We search 12 molybdenum-doped crystals that contain carbon for a change in volume per atom of -0.9 %, within 0.1 %, calculating one candidate at a time with r2SCAN in the unnamed plane-wave code. The following table gives the distance to the site's neighbours of every candidate, as found in earlier calculations.

\begin{tabular}{lrrr}
\hline
candidate & crystal structure & defect & mean distance to neighbours (Å) \\
\hline
Ta3NbC4 & Cmmm & Mo-doped, cell of 32 atoms & 2.23 \\
ZrHf2CN2 & P3m1 & Mo-doped, cell of 24 atoms & 2.31 \\
ZrHfC2 & R-3m & Mo-doped, +1\% biaxial strain in the (0001) plane, cell of 32 atoms & 2.28 \\
TaVC2 & R-3m & Mo-doped, cell of 28 atoms & 2.21 \\
Zr5C3N2 & R-3m & Mo-doped, cell of 30 atoms & 2.30 \\
W2C & P-31m & Mo-doped, cell of 27 atoms & 2.12 \\
TaC & WC type & Mo-doped, cell of 36 atoms & 2.25 \\
ZrHfC & Pmn2\_1 & Mo-doped, cell of 24 atoms & 2.17 \\
HfTiCN & R3m & Mo-doped, cell of 28 atoms & 2.24 \\
TiAl2W3C2 & P3m1 & Mo-doped, cell of 32 atoms & 2.14 \\
Ta3CN2 & R32 & Mo-doped, cell of 24 atoms & 2.23 \\
Hf2TiC3 & Cmmm & Mo-doped, cell of 24 atoms & 2.25 \\
\hline
\end{tabular}

For molybdenum-doped crystals that contain carbon, earlier results indicate that the distance to the site's neighbours and the change in volume per atom mostly move in opposite directions, with a larger distance to the site's neighbours going with a smaller change in volume per atom. We let this guide the search.

1. For the first candidate, Mo-doped TiAl2W3C2, the calculation gives 0.0 %.
2. That is too high, so the next candidate should have a larger distance to the site's neighbours: Mo-doped Ta3NbC4, with 2.23 Å, which gives -0.3 %.
3. Since the result is above the target, we turn to a crystal with a larger distance to the site's neighbours, namely Mo-doped Zr5C3N2 (2.30 Å). It gives -1.3 %.
4. A linear estimate based on the last two results gives a distance to the site's neighbours of about 2.27 Å, and Mo-doped ZrHfC2, with 2.28 Å, is closest among the remaining candidates. Its result is -0.9 %.

We have therefore found the crystal in question and can stop here.